The question addressed here was at which share of Ag replaced by Au the lattice parameter c of YMgAg (P-62m) would equal 4.4124 Å to within 0.0200 Å. It was answered with r2SCAN calculations in the unnamed plane-wave code. The grid of settings comprised 0, 33.3, 66.7 and 100 % only.

The initial setting was 66.7 %, giving 4.4777 Å. The value was too high. To establish which way to proceed, a second run was carried out at 33.3 %, with the result 4.5672 Å. From the last two points, a linear estimate put the target at roughly 91 %. The closest setting, 100 %, was used next and gave 4.4176 Å. The value was within the tolerance, and the search was complete after three runs.